**Selecting from crystals of three elements by density**

Among 13 crystals of three elements, we look for one with a density of 5.4 g/cm³, within 0.2 g/cm³. The density is calculated with PBEsol in GPAW for one candidate after another.

We start from the mean atomic mass of the candidates, known in advance and given in the following table.

```
candidate         structure  mean atomic mass (u)
W3MoSi8                P2/m                    73
Ti3AlN                Pm-3m                    37
Rb2NiO2              I4/mmm                    52
Hg4SeS3                  Cm                   122
Li2PdH4              I4/mmm                    18
CsMnH3     cubic perovskite                    38
Li2NbSe2               Fmm2                    53
ZrMoC2                P-6m2                    53
Li2MgPb             Heusler                    61
Al5CuSe8              F-43m                    59
Zn3AsP                 Cmme                    60
Ti2TaN3                 R32                    53
HfTiGe2                Pmma                    93
```

Earlier results for crystals of three elements show that those with a higher mean atomic mass mostly have a higher density. We use this to guide the choice.

Starting with Rb2NiO2, we obtain 3.9 g/cm³. The result is below the target. We therefore try W3MoSi8, with a higher mean atomic mass of 73 u, and obtain 9.0 g/cm³. A straight line through the last two results puts the target at a mean atomic mass of about 58 u. Among the crystals left, Al5CuSe8 comes nearest, with 59 u, and it gives 4.7 g/cm³. By a straight-line estimate, we want a mean atomic mass of about 61 u. The remaining candidate closest to this is Li2MgPb, at 61 u, and it gives 5.3 g/cm³. That is close enough to the target of 5.4 g/cm³, so this crystal is our answer.